**Required share of N replaced by C for a given gap between filled and empty levels of TaNbAl2N4O2 (P1)**

For TaNbAl2N4O2 (P1) I looked for the share of N replaced by C that gives a gap between filled and empty levels of 0.83 eV, accepting a deviation of up to 0.06 eV. The calculations were done with PBE in the unnamed plane-wave code. Runs are available only at 0, 6.25, 12.5 and 25 %.

Starting point: 6.25 %, with a result of 1.13 eV.

The value is above the target. With only one point I cannot tell which way to move, so I ran a second calculation at 25 %, which gives 0.80 eV. The result is within tolerance of the target, so no further runs are needed. Total: two runs.